Finding the strain along [001] under uniaxial stress that gives PbGeO3 (cubic perovskite) a chosen volume per atom

For PbGeO3 (cubic perovskite), which strain along [001] under uniaxial stress gives a volume per atom of 11.84 Å³, within 0.01 Å³? We answer this with calculations in SIESTA 5.4.2, using vdW-DF-cx. Runs are possible at -2, -1, 0, +1 and +2 % and at no other settings.

We begin at 0 %, which gives 11.74 Å³. The value so far is too low. Since stretching a crystal usually gives it more volume, the next setting to try is +2 %, which gives 11.85 Å³. The value lies inside the tolerance, so the search finishes with two runs.